How the biaxial strain in the (001) plane controls the mean nearest-neighbour distance of Mo2SeS3 (P2_1/m)

Our question concerns Mo2SeS3 (P2_1/m): what biaxial strain in the (001) plane brings its mean nearest-neighbour distance to 2.445 Å, give or take 0.002 Å? To find out, we run rev-vdW-DF2 calculations in VASP 6.6.1. Keep in mind that runs are available only at -2.4, -1.2, 0, +1.2 and +2.4 %, so the answer has to be one of these values.

As a starting point we take 0 %, and the result is 2.429 Å. Our current result is too low, and we know that stretching a crystal usually moves its atoms apart. This tells us which side of the range to search, and the next run, with +1.2 %, gives 2.437 Å. Fitting a straight line through the last two runs, we expect the target at about +2.4 %, so the next run is at +2.4 %, the nearest possible setting. It gives 2.446 Å. That is close enough to the target of 2.445 Å, and the search stops after three runs.